Which biaxial strain in the (10-10) plane gives Al7Te10 (R32) a volume per atom of 31.170 Å³, to within 0.040 Å³? PBEsol runs in VASP settle this. Runs are possible only at the following settings: -1, -0.5, 0, +0.5 and +1 %.

A first run at -0.5 % yields 31.295 Å³.

So far the value is too high, and stretching a crystal usually gives it more volume. Hence the next run uses -1 %. Result: 31.078 Å³. No setting meets the target. -1 % and -0.5 % are neighbours whose results bracket 31.170 Å³, but neither lies within the tolerance. The closer is -1 %, with 31.078 Å³. A straight line between the two reaches 31.170 Å³ at about -0.79 %.